## Solution: choosing the biaxial strain in the (110) plane that gives ZrSiO4 (I4_1/amd) its wanted band gap

Using r2SCAN in the unnamed plane-wave code, runs at several settings of biaxial strain in the (110) plane are made until the band gap of ZrSiO4 (I4_1/amd) lies within 0.020 eV of 5.014 eV. Results can be obtained for 0, +1.5, +3 and +4.5 %, and for no other settings.

Starting at 0 %, the result is 5.236 eV. Result of the first run: too high, at an extreme setting. That leaves the settings on one side only. Next: +1.5 %, which gives 5.148 eV.

Right direction, too short a step: +3 % is tried next and gives 5.008 eV. At +3 % the result is 5.008 eV, which meets the target of 5.014 eV. That took three runs in all.